# Solving for strain along [110] under uniaxial stress at a prescribed volume per atom of BaS (rock salt)

Question: at which strain along [110] under uniaxial stress does the volume per atom of BaS (rock salt) reach 32.13 Å³, within 0.03 Å³? Answered by calculations with PBEsol in VASP 6.6.1. Runs can be made only at -1, 0, +1 and +2 %.

Run 1 (0 %): 32.19 Å³.

Result so far: too high. Known relation: stretching a crystal usually gives it more volume. Next setting accordingly: -1 %. Value: 32.06 Å³. The available settings do not reach 32.13 Å³ within the tolerance. The bracketing neighbours are -1 % and 0 %, and the closer of the two is 0 %, with 32.19 Å³. Joining the two results by a straight line, the target corresponds to about -0.5 %.